## Finding the biaxial strain in the (0001) plane at which NaSbO3 (R-3) reaches a target volume per atom

For NaSbO3 (R-3), the aim is to find the biaxial strain in the (0001) plane at which the volume per atom comes to 13.03 Å³, within 0.03 Å³, using PET-OMAD-S calculations in UPET 0.3.1. Within this work, runs are possible at -1.2, 0, +1.2 and +2.4 % and at no other settings.

With 0 % as the first setting, the result is 13.25 Å³. It is known that stretching a crystal usually gives it more volume. With the present value too high, the next run therefore uses −1.2 %, which yields 13.03 Å³. Here the tolerance is met, and the search stops after two runs in total.